## Searching crystals that contain titanium for a chosen effective hole mass

We are looking for a crystal with an effective hole mass of 0.985 mₑ, within 0.090 mₑ, among 14 crystals that contain titanium. The effective hole mass of each candidate is calculated with AM05 in SIESTA, one by one.

We can start from earlier results, which give the following values of band gap for the candidates.

```
candidate	band gap (eV)
TiTlAsSe5 (P-1)	0.64
NaTiAgO3 (C2/c)	1.07
TiO2 (C2/m)	2.76
TiGeO4 (P-42_1m)	1.32
TiSnO3 (P4mm)	1.04
Li2TiMoO6 (R3)	3.11
PbTiO3 (P4mm)	1.73
Ba2ZrTiO6 (Fm-3m)	2.30
KTiBiO4 (P4/nmm)	2.27
TiTlPSe5 (C2/m)	0.80
TiO2 (rutile)	1.81
CaTiO3 (Amm2)	2.16
HfTi3O8 (Immm)	1.96
KNa2Ti2AgO6 (C2)	1.96
```

Earlier results for crystals that contain titanium offer a useful guide: those with a larger band gap mostly have a larger effective hole mass as well. CaTiO3 goes first, and its effective hole mass comes out at 1.253 mₑ. The result is above the target, so we turn to a crystal with a smaller band gap, namely HfTi3O8 (1.96 eV), which gives 2.311 mₑ. With HfTi3O8, the value moved away from the target rather than toward it. The band gap is a guide, not the whole answer, so we carry on. Over target, so smaller band gap next. Candidate TiTlPSe5, band gap 0.80 eV. Result: 1.000 mₑ. With this result, the search is over: this is the crystal we wanted, found after three runs.